Using PBEsol in GPAW, we calculate the electron affinity of 14 films with (010) faces one at a time until we find one at 4.552 eV, within 0.100 eV.

The table below lists the band gap of each candidate, taken from earlier calculations.

```json
[
  {"candidate": "ScTaO4(010)", "crystal structure": "P2/c", "film": "11.4 Å", "band gap (eV)": 4.0},
  {"candidate": "Hf2WO6(010)", "crystal structure": "–", "film": "8 Å, W at the surface", "band gap (eV)": 1.5},
  {"candidate": "Na2CdSnSe4(010)", "crystal structure": "C2/m", "film": "6.0 Å", "band gap (eV)": 0.7},
  {"candidate": "Al4AsP3(010)", "crystal structure": "Cm", "film": "5.9 Å", "band gap (eV)": 0.3},
  {"candidate": "SrCa3O4(010)", "crystal structure": "C2/m", "film": "6.9 Å", "band gap (eV)": 2.2},
  {"candidate": "NaBiS2(010)", "crystal structure": "Fdd2", "film": "8.7 Å", "band gap (eV)": 0.9},
  {"candidate": "Bi4Te3S3(010)", "crystal structure": "Cm", "film": "8.4 Å", "band gap (eV)": 0.9},
  {"candidate": "HfTiO4(010)", "crystal structure": "P2_1/m", "film": "3.8 Å", "band gap (eV)": 4.2},
  {"candidate": "SiO2(010)", "crystal structure": "Pna2_1", "film": "10.6 Å", "band gap (eV)": 3.8},
  {"candidate": "GaIn3Sb2As2(010)", "crystal structure": "Cm", "film": "6.6 Å", "band gap (eV)": 0.2},
  {"candidate": "Ag2O3(010)", "crystal structure": "Fdd2", "film": "12.8 Å", "band gap (eV)": 0.2},
  {"candidate": "BaCSNCl(010)", "crystal structure": "P2_1/m", "film": "9.1 Å", "band gap (eV)": 4.0},
  {"candidate": "In3Sb2P(010)", "crystal structure": "Imm2", "film": "6.7 Å", "band gap (eV)": 0.3},
  {"candidate": "Al3Ga2InAs6(010)", "crystal structure": "Cm", "film": "18.3 Å", "band gap (eV)": 0.8}
]
```

Earlier results for films with (010) faces show that those with a larger band gap mostly have a smaller electron affinity. We use this to guide the choice of candidates.

We started with HfTiO4(010), which gives 3.474 eV.

The result is below the target, which points to a crystal with a smaller band gap. Next is SrCa3O4(010) (2.2 eV), giving 1.338 eV.

Here the rule of thumb fails. SrCa3O4(010) moves away from the target, so more than the band gap matters. Since the value is too low, we picked GaIn3Sb2As2(010), which has a smaller band gap of 0.2 eV. The result is 4.586 eV.

This crystal is the one we were looking for, so the search stops here.